Among 9 crystals of space group Fm-3m, we look for one with a mean nearest-neighbour distance of 2.75 Å, within 0.03 Å, calculating the mean nearest-neighbour distance with MACE-MPA-0 in MACE 0.3.16 for one candidate at a time. The table below gives the mean atomic mass of each candidate, which is known beforehand.

| candidate | mean atomic mass (u) |
|---|---|
| FeNi7 | 58.34 |
| K2NbBiO6 | 47.61 |
| V2CdO6 | 34.48 |
| Sr2SbPO6 | 42.40 |
| NaLaZr2O6 | 44.03 |
| AlW3 | 144.63 |
| Li3Au | 54.45 |
| LiTlCl3 | 63.53 |
| BaSrHf2O6 | 67.79 |

Among crystals of space group Fm-3m, a higher mean atomic mass has mostly gone together with a larger mean nearest-neighbour distance in earlier results. This trend guides which candidate we try next. Calculating K2NbBiO6 first, we find a mean nearest-neighbour distance of 2.21 Å. Since the value is too low, the next candidate should have a higher mean atomic mass. We chose BaSrHf2O6, with 67.79 u, and found 2.26 Å. The result falls short of the target, which points to a higher mean atomic mass. We therefore take AlW3 (144.63 u) and obtain 2.73 Å. That result lies within the tolerance, which makes this crystal the one sought. The search took three runs in total.